**A target band gap among crystals of space group P3m1 that contain phosphorus**

Target: a band gap of 0.534 eV, give or take 0.040 eV. Candidates: 14 crystals of space group P3m1 that contain phosphorus. Method: LDA in GPAW, one crystal per run. Before these calculations, the structures had been relaxed with r2SCAN.

The mean atomic mass is known for all candidates. Here it is:

```
candidate  mean atomic mass (u)
Ga5InP6                    54.1
AlGaAsP                    50.7
IrPbAsP                   126.3
GaIn2BiP2                  95.0
InB5Sb4P2                  59.8
GaIn5P6                    69.1
Ga6SbAs4P                  72.6
GaInP2                     61.6
GaIn3P4                    67.3
GaIn2AsP2                  72.7
AlInAsP                    61.9
AlIn3AsP3                  67.4
Al5InP6                    36.3
InBP2                      46.9
```

Earlier results on crystals of space group P3m1 that contain phosphorus link the two properties. Where the mean atomic mass is higher, the band gap is mostly smaller, and this guides which candidate to try.

The first run, for Al5InP6, gives 1.250 eV. The result is above the target, so we move to a higher mean atomic mass. GaIn2AsP2 has 72.7 u and gives 0.199 eV. On a straight line through the last two points, the target needs a mean atomic mass of roughly 61.1 u. Nearest among those left: GaInP2, at 61.6 u. It gives 0.541 eV. That matches the target of 0.534 eV, so this crystal is the one, found after three runs.